### A chosen electron affinity sought among films with (001) faces that contain oxygen

A crystal with an electron affinity of 3.47 eV, within 0.20 eV, was sought among 15 films with (001) faces that contain oxygen. The electron affinity was calculated for one candidate after another with PBE in VASP 6.6.1.

The mean nearest-neighbour distance of each candidate is known from earlier calculations and is listed below.

```
candidate       crystal structure                    film  mean nearest-neighbour distance (Å)
Ga2Ge2O7(001)                C2/c                   4.6 Å                               1.7730
Li2CrO3(001)                 C2/c                   9.3 Å                               1.8150
MgHf2O5(001)                 Cmcm                   5.2 Å                               1.9360
ScInO3(001)                  C2/m                  19.9 Å                               2.0906
SrCuO2(001)                  Cmcm                   4.0 Å                               1.9998
BaO2(001)                  I4/mmm                   6.9 Å                               1.8928
NbAlO4(001)                  C2/m                   6.2 Å                               1.8747
MgZnO2(001)              I4_1/amd                   6.5 Å                               2.1228
YTaO4(001)                 P2_1/c                   7.5 Å                               1.9644
Ba2TiO4(001)               I4/mmm                  20.2 Å                               2.2265
GeO2(001)                       –  11 Å, O at the surface                               1.7392
Si2Ge3O10(001)                  –  7 Å, Si at the surface                               1.7667
TaNO(001)                  P2_1/c                   5.1 Å                               1.9286
SiO2(001)                P4_32_12                   7.1 Å                               1.5890
CaO(001)                rock salt                   4.8 Å                               2.3189
```

Earlier results for films with (001) faces that contain oxygen show that those with a larger mean nearest-neighbour distance mostly have a smaller electron affinity, and this was used to guide the choice of candidates. The first candidate taken was Ba2TiO4(001), and its electron affinity came out as 1.37 eV. To bring the result up, YTaO4(001) was taken next, as its mean nearest-neighbour distance of 1.9644 Å is smaller. It gave 2.13 eV. Too low a result was obtained, and the next candidate, Ga2Ge2O7(001), was picked for its smaller mean nearest-neighbour distance of 1.7730 Å. Its result is 4.19 eV. From a straight line through the last two results, a mean nearest-neighbour distance of about 1.8399 Å would be needed. Li2CrO3(001), with 1.8150 Å, is the closest of those left and gave 3.42 eV. This lies within the tolerance, and the search was stopped after four runs, with this crystal as the result.